# The biaxial strain in the (001) plane that gives SrF2 (fluorite) a chosen density

The target is a density of 4.66 g/cm³ for SrF2 (fluorite), within 0.01 g/cm³. The setting to vary is biaxial strain in the (001) plane. Each run uses LDA in GPAW. The settings at which a calculation may be performed are restricted to -1.5, 0, +1.5 and +3 %.

A first calculation at +1.5 % gives 4.50 g/cm³. So far the result was too low. It is known that stretching a crystal usually lowers its density. That pointed to 0 % as the next setting. The run gave 4.58 g/cm³.

A linear estimate from the last two runs points to about −1.5 %. The run at −1.5 % is the nearest possible. Its value is 4.66 g/cm³. The run at −1.5 % gives 4.66 g/cm³. This meets the target of 4.66 g/cm³. The search took three runs.